### Finding a crystal with a wanted band gap among crystals that contain zinc

A band gap of 1.56 eV, within 0.20 eV, is wanted from one of 14 crystals that contain zinc. Calculations with r2SCAN in the unnamed plane-wave code test the candidates one after another. The mean atomic mass of every candidate is known in advance. It is listed below.

```
candidate	mean atomic mass (u)
ZnF2 (P4_2/mnm)	34.46
MgZn5Te6 (P-31m)	93.07
La2ZnSiO6 (R-3)	46.73
ZnGeS3 (R-3)	46.84
Na4ZnHg3As4 (I-42m)	88.23
Zn6Te2Se3S (P1)	76.37
ZnBe3Te2S2 (R3m)	51.47
Zn3Cd8HgSe10S2 (P1)	89.58
Zn2CdTe3 (P6_3mc)	104.33
CaMg2ZnCd2S6 (Cm)	47.60
Zn5Cd2S7 (R3m)	55.44
MgZn3S4 (P3m1)	43.59
Zn3CdTe4 (P6_3mc)	102.37
ZnCd3Se4 (P-43m)	89.81
```

Earlier results on crystals that contain zinc show mean atomic mass and band gap moving in opposite directions in most cases. So a higher mean atomic mass points to a smaller band gap.

1. The first calculation, for La2ZnSiO6, gives a band gap of 4.64 eV.
2. Since the value is too high, the next candidate has a higher mean atomic mass. That is Zn3CdTe4, with 102.37 u. Its result is 1.59 eV.

The target was 1.56 eV, and this crystal meets it. We stop after two runs.